We searched among 9 crystals that contain indium for one with a median optical transition energy of 3.75 eV, within 0.20 eV, calculating the median optical transition energy of one candidate at a time with r2SCAN in VASP. From earlier calculations, the band gap was available for all candidates, as shown here.

| candidate | structure | band gap (eV) |
|---|---|---|
| GaInCu2S4 | I-42m | 0.6 |
| GaInS3 | Cc | 1.8 |
| In4Cu4SeS7 | Imm2 | 0.3 |
| La2AlInO6 | R-3 | 4.9 |
| MgZnGa2In2O8 | Pm | 2.1 |
| In4Cu4Se5S3 | Imm2 | 0.2 |
| ScInC3N6 | Cm | 1.8 |
| Ba3In2O6 | I4/mmm | 1.3 |
| Mg4GaInAg2S8 | Amm2 | 2.4 |

The choice was guided by earlier results for crystals that contain indium: among them, a larger band gap mostly came with a higher median optical transition energy.

1. For the first candidate, GaInS3, the calculation gave 6.23 eV.
2. Since the last result was too high, a candidate with a smaller band gap was taken. For In4Cu4Se5S3 (0.2 eV), 3.78 eV was obtained.

With the value inside the tolerance around the target of 3.75 eV, this crystal was the answer, found after two runs.